To find which of 9 crystals that contain gallium reaches a Young's modulus of 53.5 GPa, to within 6.0 GPa, the candidates go through PET-OMat-S calculations in UPET one at a time.

Each candidate's mean nearest-neighbour distance has been calculated before. The values are as follows.

| candidate | structure | mean nearest-neighbour distance (Å) |
|---|---|---|
| GaCoCuRu | P4mm | 2.516 |
| GaPb2SbO6 | P4/mmm | 2.134 |
| Li2Ga2TeSe3 | Fmm2 | 2.505 |
| Sr3CaLiGaAs4 | Cm | 2.748 |
| Al3Ga3SbP5 | P3m1 | 2.409 |
| GaIn5Sb6 | Pm | 2.813 |
| AlGa2In3Sb6 | C2 | 2.754 |
| AlGa3SbAs3 | Pm | 2.513 |
| NbGaO4 | Cmmm | 2.004 |

A pattern from earlier results for crystals that contain gallium helps here: those whose mean nearest-neighbour distance is larger mostly have a Young's modulus that is lower.

The search starts with GaPb2SbO6, whose Young's modulus turns out to be 200.1 GPa.

The result is too high. Aiming lower, we pick a candidate with a larger mean nearest-neighbour distance, namely Sr3CaLiGaAs4 with 2.748 Å, and obtain 56.0 GPa.

This crystal meets the target, and the search stops here.